Goal: one of 10 crystals of three elements with a minimum direct gap of 4.403 eV, within 0.100 eV. Candidates are calculated singly with HSE06@PBE in GPAW 26.7.0. I took the structures from an earlier relaxation with PBEsol. The candidates and their known mean atomic mass are as follows.

\begin{tabular}{lr}
\hline
candidate & mean atomic mass (u) \\
\hline
AlGa7Sb8 (Pmm2) & 93 \\
Al3GaSb4 (P3m1) & 80 \\
Hf2N2O (Cmc2\_1) & 80 \\
K4ZnAs2 (R-3m) & 53 \\
CsAs4F13 (I-4) & 38 \\
GaInP2 (I-42d) & 62 \\
MoSnO5 (Pm) & 42 \\
Zn2SO (Cm) & 45 \\
KCdCl3 (cubic perovskite) & 52 \\
BaTeSe (Fmmm) & 115 \\
\hline
\end{tabular}

For crystals of three elements, earlier results link a higher mean atomic mass to a lower value of minimum direct gap in most cases. I pick candidates with this in mind.

First I calculate CsAs4F13 and get 7.099 eV. The result is above the target. Next is Al3GaSb4, with a higher mean atomic mass of 80 u, which gives 1.067 eV. Drawing a straight line through the last two points, I expect the target near a mean atomic mass of 57 u. I take K4ZnAs2, at 53 u the nearest one left, and get 1.455 eV. The result is below the target. Next is MoSnO5, with a lower mean atomic mass of 42 u, which gives 2.930 eV. After four runs, I stopped the search at this point. The results so far and the rule guiding the search place the wanted crystal at a mean atomic mass between 38 u and 42 u, yet none of the candidates I have not tried falls in that interval. The closest result was that of MoSnO5, at 2.930 eV.